## Which of the crystals of space group Pmmm has the wanted volume per atom

Here the candidates are 14 crystals of space group Pmmm, and the target is a volume per atom of 10.7 Å³ within 0.2 Å³. We compute it with MACE-MPA-0 in MACE for one crystal at a time.

For each candidate we already have the mean atomic mass, which is shown here.

```
candidate   mean atomic mass (u)
NiCuPdSn                    86.8
W3SeO12                     51.4
SrSiGePbO6                  49.2
Ti2CN                       30.4
HfIr2WO8                    72.9
Ti2ZnSi                     47.3
TiVSi2                      38.7
ZrHfSi2O8                   37.8
ZrSi2SnO8                   32.8
CoNiRu2                     79.9
Sc2InN3                     41.1
Ni2AuIr                    126.6
TaNb3N4                     64.5
YScAl2N4                    30.5
```

For crystals of space group Pmmm, earlier results suggest a simple rule: a higher mean atomic mass usually means a larger volume per atom. We let this rule steer the search.

Starting with Sc2InN3, we find a volume per atom of 12.0 Å³. That is too high, so the next candidate has a lower mean atomic mass: Ti2CN, with 30.4 u. It gives 9.9 Å³. A linear estimate from the last two points suggests a mean atomic mass near 34.5 u. The closest remaining candidate is ZrSi2SnO8, at 32.8 u, which gives 10.6 Å³. We have found the crystal we were looking for, after three runs.